The aim here is to find the biaxial strain in its plane at which the film height of In2SeS (single layer) comes to 5.257 Å, within 0.007 Å. Each step is a PET-MAD-S 1.6 calculation run in UPET 0.3.1. Since calculations could be done at -1.2, 0, +1.2 and +2.4 % only, the question must be answered among these values.

The search opens with a run at -1.2 %, which gives 5.299 Å. Starting from the end of the range gave a value that was too high. That leaves settings on one side only. With 0 % the result is 5.253 Å. This is within the tolerance, so the search ends here. If we interpolate between the runs, we find that precisely 5.257 Å corresponds to about -0.10 %.